The mean nearest-neighbour distance of Si3SnC2 (P3m1) is to reach 1.981 Å within 0.002 Å. The biaxial strain in the (0001) plane needed is found by calculations with r2SCAN in the unnamed code. Of all settings, only -2.4, -1.2, 0, +1.2 and +2.4 % can be used for runs.

Starting at 0 %, the result is 1.989 Å. Current value: too high. Because stretching a crystal usually moves its atoms apart, the search moves to −2.4 % and obtains 1.973 Å. By a straight line through the last two runs, the target lies at about −1.2 %. Run at −1.2 %, the nearest available: 1.981 Å. The search is complete after three runs, as this result lies within tolerance.